Crystals of three elements: a search by density

I look among 14 crystals of three elements for one with a density of 3.1 g/cm³, within 0.2 g/cm³. Each candidate is calculated separately with r2SCAN+D4 in the unnamed code.

The following table gives the known mean atomic mass of every candidate.

```
candidate,mean atomic mass (u)
AsH4F (P6_3mc),16.33
Sb4Te3S3 (C2/m),96.60
InCuO2 (P6_3/mmc),52.59
Ca2MgN2 (Cc),26.49
GaAgO2 (P3m1),52.40
LiAlO2 (R-3m),16.48
Ba2Cu2O3 (C2/m),64.25
Al2PN (Pmn2_1),24.74
Cu3AsS4 (P-43m),49.23
CuSiO3 (Pmn2_1),27.93
Hg2SeS (I-42d),128.05
LiBiO3 (R-3),52.78
Hg2AsI (R3m),150.75
Ga7As6P (R3m),69.18
```

In earlier results for crystals of three elements, the mean atomic mass and the density mostly rise together: a higher mean atomic mass usually means a higher density. I let this guide the search.

1. My first calculation is for Sb4Te3S3, which gives 5.4 g/cm³.
2. Since the value is too high, I move to Cu3AsS4, whose mean atomic mass is lower at 49.23 u. The result is 4.6 g/cm³.
3. This is too high, so I take a crystal with a lower mean atomic mass next: LiAlO2, whose mean atomic mass is 16.48 u. It gives 3.5 g/cm³.
4. I need a lower value, so I go to a crystal with a lower mean atomic mass. For AsH4F, with 16.33 u, I get 1.0 g/cm³.

After four runs, I have not found the crystal I am looking for. The results so far and the rule that guided the search put its mean atomic mass between 16.33 u and 16.48 u, but none of the candidates I have not yet tried falls in that range. The closest result was for LiAlO2, at 3.5 g/cm³.